**Target minimum direct gap: candidates among crystals that contain sodium**

We search 10 crystals that contain sodium for a minimum direct gap of 2.10 eV, allowing 0.09 eV. The minimum direct gap of each candidate is computed separately with r2SCAN in VASP 6.6.1.

The table lists the formation energy for each candidate, taken from earlier calculations.

| candidate | formation energy (eV/atom) |
|---|---|
| NaAg7O4 (R-3m) | −0.34 |
| NaLaTi2O6 (Fm-3m) | −3.34 |
| NaNb2AgO6 (R3) | −2.46 |
| Na3LiZn2S4 (Imm2) | −1.12 |
| Na6ZnS4 (P6_3mc) | −1.26 |
| K2NaAlF6 (Fm-3m) | −3.50 |
| Cs3NaH4 (Pmmm) | −0.19 |
| NaLaZr2O6 (Fm-3m) | −3.39 |
| NaScSn2O6 (P4/mmm) | −2.04 |
| NaGaHg2Se3S (Cm) | −0.63 |

For crystals that contain sodium, earlier results link a higher formation energy to a smaller minimum direct gap in most cases. Candidates are picked with this in mind.

We begin with NaNb2AgO6, which gives 2.52 eV. Since the value is above the target, we turn to NaScSn2O6, with a higher formation energy of −2.04 eV/atom. It returns 2.83 eV. The result for NaScSn2O6 moved away from the target, against the rule of thumb, so the formation energy is not all that counts. The search continues. To bring the value down, the next candidate has a higher formation energy. This is Na6ZnS4 at −1.26 eV/atom, giving 2.77 eV. This is too high, so the next candidate has a higher formation energy: NaGaHg2Se3S, with −0.63 eV/atom. It gives 0.73 eV. A straight line through the last two results puts the target at a formation energy of about −1.05 eV/atom. Of the remaining candidates, Na3LiZn2S4 comes nearest (−1.12 eV/atom), and it gives 2.15 eV. The result is close enough to 2.10 eV, and this crystal completes the search.